**SiSnC2 (P-4m2): adjusting biaxial strain in the (001) plane to reach a chosen minimum direct gap**

Task for SiSnC2 (P-4m2): tune the biaxial strain in the (001) plane until the minimum direct gap hits 3.44 eV, within 0.01 eV. All runs use PBE0 in PySCF. The structures come from an earlier relaxation with PBE, a different method from the one used here. We can run the calculations only at 0, +0.8, +1.6 and +2.4 %.

At 0 % the calculation returns 3.56 eV. The first run sits at an end of the available settings and comes out too high. That leaves settings on one side only. Next is +0.8 %, which gives 3.52 eV. From the last two runs a straight line gives roughly +2.40 %. We take +2.4 % as the nearest setting. Result: 3.44 eV. The result falls within the tolerance, and the search ends.